This section seeks the biaxial strain in the (0001) plane at which MoTe2 (P6_3/mmc) attains a band gap of 0.782 eV, to within 0.030 eV, using GLLB-SC as implemented in GPAW 26.7.0. Before these calculations were carried out, the crystal structures had been relaxed with a different method, rev-vdW-DF2. Calculations are available only at 0, +1.5, +3 and +4.5 %, so the answer can be given only in terms of these settings.

At +1.5 %, the initial run produces 1.069 eV.

This value is above the target, and to find out which way to proceed a second run is made at 0 %, which gives 1.148 eV.

This moved the value away from the target, and the search therefore turns to the other side, at +4.5 %, which yields 0.479 eV.

From a straight line through the last two results, the target should be reached at about +2.5 %, and the run at the nearest available setting, +3 %, yields 0.785 eV.

Since this agrees with the target of 0.782 eV within the tolerance, no further runs are needed.